Aim: a crystal among 8 crystals that contain copper with a mean nearest-neighbour distance of 2.44 Å, within 0.03 Å. Method: LDA in VASP, one candidate at a time.

For every candidate I already have the mean atomic mass:

| candidate | mean atomic mass (u) |
|---|---|
| Ni2Cu5 (R-3m) | 62.2 |
| NiCu3Ag2Sn2 (Pm) | 87.8 |
| AlInCu2O4 (C2/m) | 41.6 |
| ZnCuF4 (Cmmm) | 34.2 |
| In2CuAgPt4 (P4/mmm) | 147.7 |
| NiCuAgSn (F-43m) | 87.2 |
| CuPt2 (I4/mmm) | 151.2 |
| LaGa3Cu (I-4m2) | 82.3 |

For crystals that contain copper, earlier results show the mean atomic mass and the mean nearest-neighbour distance mostly rising together: a higher mean atomic mass, a larger mean nearest-neighbour distance. I choose the candidates with this in mind. I start with CuPt2. Its mean nearest-neighbour distance comes out as 2.61 Å. With the result above the target, I go to a lower mean atomic mass and calculate In2CuAgPt4 (147.7 u). It gives 2.75 Å. With In2CuAgPt4, the value moved away from the target. This shows that the mean atomic mass is not the only thing that counts. I continue. Since the result exceeds the target, I choose NiCu3Ag2Sn2, with a lower mean atomic mass of 87.8 u. It yields 2.62 Å. Since the result exceeds the target, I choose Ni2Cu5, with a lower mean atomic mass of 62.2 u. It yields 2.46 Å. This crystal is the one I was looking for, so the search ends here.